**Finding the biaxial strain in the (111) plane that gives Li3ClO (Pm-3m) the mean nearest-neighbour distance I want**

To find the biaxial strain in the (111) plane at which Li3ClO (Pm-3m) has a mean nearest-neighbour distance of 2.061 Å (within 0.001 Å), I ran a series of PET-OMAD-S+D3(BJ) calculations with UPET. Runs are only possible at 0, +0.75, +1.5 and +2.25 %, so the answer has to come from one of those settings.

At 0 %, the first result is 2.043 Å. Because stretching a crystal usually moves its atoms apart, a result that is too low points toward +0.75 %. Running that setting gives 2.049 Å. A linear estimate from the last two results points to roughly +2.25 %. Running at +2.25 %, the nearest setting to that, gives 2.061 Å. That meets the target within the tolerance, so we can stop here.